The aim is to find, among 12 crystals that contain tellurium, a crystal whose minimum direct gap is 0.514 eV to within 0.040 eV. Each candidate is calculated in turn with LDA using FLEUR. Before these calculations, all structures had been relaxed with PBEsol. For all candidates the mean atomic mass is known in advance, as shown in the following table.

```
candidate    structure  mean atomic mass (u)
Pb3Te2S          P-3m1                 151.5
Pb3Te2Se         P-6m2                 159.3
Na2Cd3Te4        P-43m                  99.3
Cd4Te2SeS           Cm                 102.0
Zn3BeTe4          P3m1                  89.4
MgTe       zinc blende                  76.0
MgCdTe2           P3m1                  98.0
Mg2TeS            P3m1                  52.1
BaCuTeF         P4/nmm                  86.9
K4SnTe4          P-43m                  87.3
MgZn3Te4         P-43m                  91.4
PtTeS            F-43m                 118.2
```

For crystals that contain tellurium, earlier results show that the minimum direct gap is mostly smaller where the mean atomic mass is higher, so the search follows that trend.

1. The first candidate is Zn3BeTe4, and its minimum direct gap comes out at 1.437 eV.
2. That is too high, so the next candidate should have a mean atomic mass that is higher: Pb3Te2S, with 151.5 u. It gives 0.500 eV.

Since this meets the target value 0.514 eV, the search is finished.